This search uses GFN1-xTB in tblite to find the biaxial strain in the (010) plane at which Si3Ge3SnC (Cm) reaches a volume per atom of 20.48 Å³ within 0.03 Å³. Runs were not possible at arbitrary settings. We could use -1.5, -0.75, 0, +0.75 and +1.5 % and no others.

A first run at 0 % returns 20.31 Å³.

The result so far is too low. Since stretching a crystal usually gives it more volume, the next setting should lie on the side that corrects this, so we ran +0.75 %, which gave 20.48 Å³. This result meets the target within the tolerance, so we stopped the search at this point.